Sought is the biaxial strain in the (0001) plane that brings the volume per atom of VMoSe2S2 (P3m1) to 17.71 Å³, to within 0.08 Å³, as calculated with PBE+D3(BJ) in GPAW. Runs can be done only at -3, -1.5, 0, +1.5 and +3 %.

Run one is made at 0 % and gives 18.09 Å³. Here the value is too high. It is known that stretching a crystal usually gives it more volume, so -1.5 % is chosen next. The run gives 17.67 Å³. Since this lies within the tolerance of the target value, no further runs are needed. Exactly 17.71 Å³ would lie near -1.36 %, interpolated between the runs.